Among 13 crystals that contain mercury, one with a shear modulus of 42.6 GPa is sought. The tolerance is 0.5 GPa. Candidates are calculated one after another with PET-OMat-S in UPET.

The table shows the volume per atom for each candidate. These values were obtained in earlier calculations.

| candidate | volume per atom (Å³) |
|---|---|
| Mg3Hg2Se3S2 (R3m) | 26.9 |
| ZnCdHgTe3 (Imm2) | 34.1 |
| HgZnTe2 (P-4m2) | 33.1 |
| Mg3HgS4 (P3m1) | 24.0 |
| Mg2HgTe3 (P3m1) | 35.3 |
| HgCdSe2 (R3m) | 30.4 |
| Zn2Cd3HgS6 (Cm) | 24.2 |
| MgHgTeSe (P4/mmm) | 25.7 |
| Zn2HgSe3 (P1) | 23.4 |
| Zn2Cd2Hg2Se3S3 (Pm) | 26.1 |
| NaHgSb (P4/nmm) | 28.7 |
| Ga3InHg2Se8 (C2) | 28.2 |
| HgIr3N (Pm-3m) | 14.5 |

Within crystals that contain mercury, the shear modulus is mostly lower where the volume per atom is larger. This rule from earlier results directs the search. Candidate 1 is Zn2Cd3HgS6, with a shear modulus of 20.6 GPa. The result is too low. So the search turns to a smaller volume per atom. The choice is HgIr3N, at 14.5 Å³. Its result is 42.9 GPa. The result matches the target of 42.6 GPa within the tolerance. The search ends with this crystal.